The question here is which of 8 crystals that contain sodium has an elastic constant C11 of 29.8 GPa, within 1.0 GPa. The elastic constant C11 is calculated one candidate at a time with LDA in CP2K 2026.2. The table below gives the volume per atom of the candidates, as obtained in earlier calculations.

\begin{tabular}{lrr}
\hline
candidate & structure & volume per atom (Å³) \\
\hline
Na2Te & antifluorite & 30.441 \\
NaAlTe2 & I4/mcm & 27.491 \\
NaInBr4 & P3m1 & 26.208 \\
Na3PS4 & I-43m & 19.703 \\
Na3SbS4 & I-43m & 21.391 \\
Na3AsS4 & I-43m & 20.256 \\
NaInI4 & P3m1 & 33.396 \\
NaInTe2 & I4/mcm & 29.490 \\
\hline
\end{tabular}

For crystals that contain sodium, previous results indicate that the elastic constant C11 is mostly lower where the volume per atom is larger. This trend is used to choose candidates. We start with Na3AsS4, which gives 57.1 GPa. The result lies above the target. We therefore move to a larger volume per atom and calculate Na2Te (30.441 Å³), which yields 36.6 GPa. This is too high, so a crystal with a larger volume per atom is next: NaInI4, whose volume per atom is 33.396 Å³. It gives 30.3 GPa. It matches the target of 29.8 GPa within the tolerance, and the search stops after three runs.